## Locating a crystal with a set transverse speed of sound among crystals that contain titanium

Sought: one of 11 crystals that contain titanium with a transverse speed of sound of 4.051 km/s, within 0.080 km/s. Candidates are calculated one at a time with PBEsol in the unnamed code.

Values of the volume per atom, taken from earlier calculations, are listed for all candidates.

\begin{tabular}{lrr}
\hline
candidate & structure & volume per atom (Å³) \\
\hline
TiTaMo2 & P4mm & 15.95 \\
TiAl5Rh & P4/mmm & 15.87 \\
Li2TiAl & Heusler & 14.47 \\
Ti4Pt4SiGe3 & P-43m & 17.11 \\
Ti3AlCu2 & P4/mmm & 14.42 \\
Ti3VAl2N2 & P3m1 & 12.48 \\
TiTaIr2 & P4/mmm & 15.09 \\
Hf2TiC3 & P-3m1 & 11.46 \\
Ti5Se4 & I4/m & 17.52 \\
HfTi2CN2 & P-3m1 & 10.28 \\
Mg2HfTiO6 & P4/mmm & 12.13 \\
\hline
\end{tabular}

The choice is guided by earlier results for crystals that contain titanium: a larger volume per atom usually comes with a lower transverse speed of sound. Starting with Ti5Se4 gives a transverse speed of sound of 2.989 km/s. The result lies below the target, so TiTaIr2 is tried next, as its volume per atom is smaller (15.09 Å³). It gives 2.539 km/s. TiTaIr2 gives a result further from the target, contrary to the rule of thumb. So more than volume per atom matters. With the value too low, a smaller volume per atom is sought, and Hf2TiC3 (11.46 Å³) is selected. It returns 4.172 km/s. Following a linear estimate, the target should lie at a volume per atom of about 11.73 Å³. No remaining crystal is closer to this than Mg2HfTiO6, at 12.13 Å³. Its result is 4.046 km/s. The result is within the tolerance. This crystal is the one sought, found after four runs.